Calculations with rev-vdW-DF2 in VASP are used to find the pressure for which ReSeS (P6_3mc) attains a mean nearest-neighbour distance of 2.4447 Å, to within 0.0004 Å. The settings considered here are restricted to 0, 1, 2, 3 and 4 GPa.

The first run, at 0 GPa, yields 2.4478 Å. It is known that pressure usually brings the atoms closer together. With the current value too high, the calculation was therefore repeated at 2 GPa, which yielded 2.4433 Å.

A straight line through the last two runs reaches the target at about 1.4 GPa. The nearest available setting, 1 GPa, gives 2.4455 Å. Between the neighbouring settings 1 GPa and 2 GPa, the computed values pass the target of 2.4447 Å, but neither is within the tolerance. The smallest deviation is found for 1 GPa, at 2.4455 Å. Interpolating linearly between the two gives an estimate of about 1.4 GPa for the target.